The question considered here is which of 14 crystals that contain arsenic reaches a Young's modulus of 72 GPa to within 5 GPa. Calculations in MACE with MACE-MPA-0 address it, candidate by candidate.

Values of the volume per atom, obtained in earlier calculations, are available for all candidates and are given below.

```
candidate           volume per atom (Å³)
Mg10AlAs (Amm2)                    21.71
Al2In6Sb5As3 (C2)                  31.94
Al3GaSb2As2 (Amm2)                 26.45
Al4SbAsP2 (Cm)                     23.21
ScAlAs2 (I4_1/amd)                 19.81
OsAsP (Pmn2_1)                     15.99
In4As3P (P-43m)                    28.87
Y2Sc4As3Te3 (P-1)                  24.38
In4B2Sb3As3 (C2)                   26.02
In4SbAsN2 (Pmm2)                   22.96
ScAsO4 (I4_1/amd)                  12.12
Ce2AsP (R-3m)                      25.37
In8As4P3N (R3m)                    26.43
Al4AsP3 (R3m)                      21.29
```

In selecting candidates, use is made of the observation, based on earlier results for crystals that contain arsenic, that a larger volume per atom is mostly associated with a lower Young's modulus.

1. The calculation for OsAsP, taken first, gives 326 GPa.
2. To lower the result, a candidate with a larger volume per atom is selected, namely Al2In6Sb5As3 (31.94 Å³). It yields 51 GPa.
3. The straight line defined by the last two results reaches the target at a volume per atom of approximately 30.72 Å³. The next calculation is therefore made for In4As3P, whose volume per atom of 28.87 Å³ is closest, and gives 60 GPa.
4. A straight line through the last two results places the target at a volume per atom of about 24.78 Å³. Of the remaining candidates, Y2Sc4As3Te3 comes nearest, with 24.38 Å³, and it gives 107 GPa.
5. Drawing a straight line through the two most recent results, the target corresponds to a volume per atom of roughly 27.72 Å³. Among the candidates left, Al3GaSb2As2, with 26.45 Å³, lies closest, and its calculation gives 73 GPa.

With this result, the crystal sought has been found, the target of 72 GPa having been met after five runs.